This section describes a search among 8 crystals that contain magnesium for a minimum direct gap of 2.26 eV, within a tolerance of 0.07 eV. Each candidate was calculated in turn with LDA as implemented in GPAW. All structures were taken from an earlier relaxation with r2SCAN. Before the search, the mean atomic mass of each candidate was already available. It is listed below.

<table>
<tr><th>candidate</th><th>structure</th><th>mean atomic mass (u)</th></tr>
<tr><td>MgSiAsP</td><td>I2_12_12_1</td><td>39.57</td></tr>
<tr><td>Mg2CdSeS2</td><td>Cmc2_1</td><td>50.69</td></tr>
<tr><td>Li2MgGeSe4</td><td>I-42m</td><td>53.34</td></tr>
<tr><td>BaMgSO</td><td>Cmcm</td><td>52.42</td></tr>
<tr><td>MgZnCd2S4</td><td>P3m1</td><td>55.34</td></tr>
<tr><td>MgTe</td><td>NiAs type</td><td>75.95</td></tr>
<tr><td>Mg3Sc2Al3InO12</td><td>Cm</td><td>26.22</td></tr>
<tr><td>MgZnO2</td><td>R-3m</td><td>30.42</td></tr>
</table>

Among crystals that contain magnesium, a higher mean atomic mass mostly goes with a smaller minimum direct gap, according to earlier results. This guides which candidate to try next. The search begins with Mg3Sc2Al3InO12. Its minimum direct gap is 3.69 eV. Since the result is too high, we moved to a higher mean atomic mass and calculated BaMgSO (52.42 u), obtaining 2.48 eV. A straight line through the last two results puts the target at a mean atomic mass of about 57.18 u. Of the candidates left, MgZnCd2S4 comes nearest (55.34 u), and it gives 1.27 eV. The value lies below the target. A crystal with a lower mean atomic mass is therefore next: Li2MgGeSe4, whose mean atomic mass is 53.34 u. It gives 1.56 eV. Taken together, the results so far and the rule that guided the search place the wanted crystal at a mean atomic mass between 52.42 u and 53.34 u. None of the candidates not yet computed falls within this interval, so the search ends here. The closest result was obtained for BaMgSO, at 2.48 eV.